For Si2Sn (C2/m), the share of Si replaced by Ge is sought at which the mean nearest-neighbour distance equals 2.4585 Å to within 0.0040 Å. The runs were made in the unnamed plane-wave code with r2SCAN. For this question, results can be obtained at 0, 25, 50, 75 and 100 % only.

A first run was made at 50 %, giving 2.4706 Å. This value is too high, and from a single run the direction of the correction cannot be told, so a second run was made at 100 %. It gave 2.5206 Å. Since the last step moved away from the target, a run on the other side, at 25 %, was made and gave 2.4504 Å. With 25 %, the closest result of 2.4504 Å is obtained, but it is not within the tolerance. The target of 2.4585 Å is enclosed by the results for the neighbouring settings 25 % and 50 %. If a straight line is drawn between these two results, the target is reached at about 35 %.